## Dependence of the shortest interatomic distance of Al2O3 (corundum) on biaxial strain in the plane normal to [001]

For Al2O3 (corundum), the biaxial strain in the plane normal to [001] was sought at which the shortest interatomic distance equals 1.836 Å to within 0.002 Å, using the unnamed plane-wave code with PBEsol. Calculations are available only at -3, -2.25, -0.75 and 0 %.

Starting at 0 % gave 1.861 Å.

As the result is too high and stretching a crystal usually moves its atoms apart, the search was moved accordingly. With −0.75 %, 1.853 Å was obtained.

A straight line through the last two runs reaches the target at about −2.34 %. The nearest available setting, −2.25 %, gave 1.837 Å.

This lies within the tolerance, and the search was completed.